The pressure at which HfSnO4 (P-4m2) attains a given density

The question is at which pressure the density of HfSnO4 (P-4m2) reaches 8.91 g/cm³, within 0.03 g/cm³. Calculations with MS2 in GPAW answer it. No settings other than 0, 3, 6, 9 and 12 GPa were accessible to the calculations.

At 6 GPa, the first run yields 9.20 g/cm³.
The value so far is too high. Since pressure raises the density, the next setting is 0 GPa, which gives 8.92 g/cm³.
With this value inside the tolerance, no further runs are needed.